### Search among films with (10-11) faces for a given ionisation energy

This experiment searches 12 films with (10-11) faces for an ionisation energy of 8.2 eV, with a tolerance of 0.2 eV. The ionisation energy of each candidate is obtained separately with HSE06@PBE in GPAW. Structural relaxation preceded these calculations and was done with PBE.

Values of band gap from earlier calculations are given for all candidates in the table below.

```json
[
  {"candidate": "BaAg2S2(10-11)", "crystal structure": "P-3m1", "film": "13.5 Å", "band gap (eV)": 1.9},
  {"candidate": "GeO2(10-11)", "crystal structure": "P3_221", "film": "10.5 Å", "band gap (eV)": 2.6},
  {"candidate": "In2O3(10-11)", "crystal structure": "R-3c", "film": "4.6 Å", "band gap (eV)": 2.4},
  {"candidate": "Li2Nb2SeO5(10-11)", "crystal structure": "–", "film": "9 Å, Se at the surface", "band gap (eV)": 3.4},
  {"candidate": "Rb2O(10-11)", "crystal structure": "R-3m", "film": "18.2 Å", "band gap (eV)": 1.6},
  {"candidate": "Al2O3(10-11)", "crystal structure": "R-3c", "film": "7.9 Å", "band gap (eV)": 5.5},
  {"candidate": "ZnSnO3(10-11)", "crystal structure": "R-3", "film": "8.8 Å", "band gap (eV)": 2.7},
  {"candidate": "NaNbO3(10-11)", "crystal structure": "–", "film": "9 Å, O at the surface", "band gap (eV)": 5.7},
  {"candidate": "C(10-11)", "crystal structure": "P6_3/mmc", "film": "16.4 Å, H-capped", "band gap (eV)": 2.8},
  {"candidate": "LiNbO3(10-11)", "crystal structure": "R-3", "film": "4.3 Å", "band gap (eV)": 5.0},
  {"candidate": "Na2Nb2SeO5(10-11)", "crystal structure": "–", "film": "9 Å, Se at the surface", "band gap (eV)": 3.8},
  {"candidate": "CaZn2As2(10-11)", "crystal structure": "P-3m1", "film": "12.9 Å", "band gap (eV)": 1.5}
]
```

The choice is guided by earlier results for films with (10-11) faces: in most of them, a larger band gap is accompanied by a higher ionisation energy. The calculation of Na2Nb2SeO5(10-11), as first candidate, yields 6.9 eV. The result falls short of the target. The next candidate therefore has a larger band gap: LiNbO3(10-11) (5.0 eV), which gives 8.3 eV. The crystal sought has thus been found, and the search is complete.